**Which strain along [0001] under uniaxial stress gives Nb3AlC2 (P6_3/mmc) the volume per atom we want?**

I want the volume per atom of Nb3AlC2 (P6_3/mmc) to come to 13.236 Å³, within 0.004 Å³, and I search for the strain along [0001] under uniaxial stress that achieves this with PBEsol calculations in SIESTA 5.4.2. I can only run the calculations at -1.5, -1, -0.5 and 0 %, so the answer must be picked from these settings.

I begin with 0 %, which yields 13.267 Å³. With the value too high, I look at what we know: stretching a crystal usually gives it more volume. This points me to -1 %, and that run gives 13.209 Å³.

According to a linear estimate from the last two runs, about -0.53 % should hit the target. The nearest available choice is -0.5 %. It yields 13.238 Å³. The result lies within the tolerance, so I am done after three runs.